Which of these 13 crystals that contain aluminium has a Young's modulus of 102 GPa, within 1 GPa? To find out, we calculate the Young's modulus candidate by candidate, with GFN1-xTB in tblite 0.8.0. Before starting, it helps to recall the volume per atom of the candidates, known from earlier calculations:

```
candidate           volume per atom (Å³)
AlIn3P4 (P3m1)                     25.17
Al8As4P3N (R3m)                    20.27
Al2InAuP4 (Pmm2)                   22.58
Al6As5P (Pm)                       21.59
AlB4N5 (R3m)                        6.93
Al2Ga2InP5 (Cm)                    22.56
Al3InAs2P2 (Pm)                    22.53
Al2AsP (Pmmn)                      16.80
Al3Ga2InAs3P3 (Cm)                 22.57
Al5GaAs6 (P31m)                    22.04
Al4Ga2AsP5 (Cm)                    21.80
Al3Ga4As7 (Cm)                     22.98
Al2Ga4As5P (Cm)                    22.98
```

The choice is guided by what earlier results show for crystals that contain aluminium. Within this group, a larger volume per atom mostly comes with a lower Young's modulus.

The first candidate is Al2InAuP4, and its Young's modulus comes out as 48 GPa.

Since the value is too low, the next candidate should have a smaller volume per atom. We take Al8As4P3N, with 20.27 Å³, which gives 79 GPa.

A linear estimate gives a volume per atom of about 18.56 Å³. Among the remaining candidates, Al2AsP comes closest at 16.80 Å³. It gives 102 GPa.

That matches the target of 102 GPa, so this is the crystal we wanted, and the search is complete after three runs.